Which of 14 crystals of space group P321 has a volume per atom of 11.2 Å³, to within 0.2 Å³, is determined by calculating one candidate after another with PBE+U in VASP 6.6.1.

Known values of the mean atomic mass are collected for every candidate in the table below.

```
candidate    mean atomic mass (u)
NaGaFeF6                     29.2
LiNi6Ag2F18                  34.0
La3Cr5SnO14                  44.3
LiAlFeF6                     22.6
LiMn2F6                      25.6
NbCrSbO6                     40.3
KFeSe2O8                     31.7
La3ZrMn5O14                  43.8
RbFeSe2O8                    35.6
LiMnCoF6                     26.1
GaNiCuF6                     34.0
LiMnInF6                     32.3
Ba3MnGe5O14                  45.8
CsFeSe2O8                    39.6
```

For crystals of space group P321, a higher mean atomic mass has been found in earlier results to go mostly with a larger volume per atom, and the selection was guided accordingly.

1. The calculation for NbCrSbO6, chosen as the first candidate, gives 12.4 Å³.
2. As the value exceeds the target, a candidate with a lower mean atomic mass is chosen, namely LiNi6Ag2F18 (34.0 u), which yields 11.8 Å³.
3. The straight line through the latest two results reaches the target near a mean atomic mass of 27.7 u. NaGaFeF6, whose mean atomic mass of 29.2 u is the closest of the remaining candidates, is calculated next and gives 12.8 Å³.
4. For NaGaFeF6, the deviation from the target increased rather than decreased, indicating that the mean atomic mass does not fully account for the result. The search proceeds nonetheless. As the value exceeds the target, a candidate with a lower mean atomic mass is chosen, namely LiMn2F6 (25.6 u), which yields 11.9 Å³.
5. Assuming a linear relation between the last two points, the target corresponds to a mean atomic mass of roughly 22.8 u. Among the candidates left, LiAlFeF6 is closest at 22.6 u, and it yields 11.1 Å³.

As this value lies within the tolerance of the target, the search among the crystals was concluded with this candidate.